**Si3SnC4 (P3m1): adjusting biaxial strain in the (0001) plane to reach a target maximum zone-centre phonon frequency without LO shift**

Target: a maximum zone-centre phonon frequency without LO shift of 881 cm⁻¹ for Si3SnC4 (P3m1), with a tolerance of 3 cm⁻¹. The setting to vary is the biaxial strain in the (0001) plane, and the calculations use PBEsol in the unnamed code. Only the settings -3, -1.5, 0, +1.5 and +3 % are available, so the search is limited to these values.

First setting: 0 %. Result: 894 cm⁻¹. That is too high. One run does not show which way to go, so a second run follows at +3 %. It gives 866 cm⁻¹. From the last two runs, a linear estimate points to +1.4 %. Rounding to the nearest available setting, we run at +1.5 % and obtain 879 cm⁻¹. That result is close enough to the target of 881 cm⁻¹, and we stop after three runs.